Suppose we need the volume per atom of AlB2PN2 (P-6m2) to be 11.920 Å³, to within 0.050 Å³. At which pressure does that happen? Calculations with LDA in CP2K can tell us. In this tutorial, the only settings we can run are 0, 1, 2 and 3 GPa.

The first calculation, at 0 GPa, gives 12.633 Å³.

So far the value is too high. Since pressure lowers the volume per atom, the next setting should lie on the side this points to, so we try 2 GPa. It gives 11.896 Å³.

Here the result matches the target of 11.920 Å³ within the tolerance, and the search ends.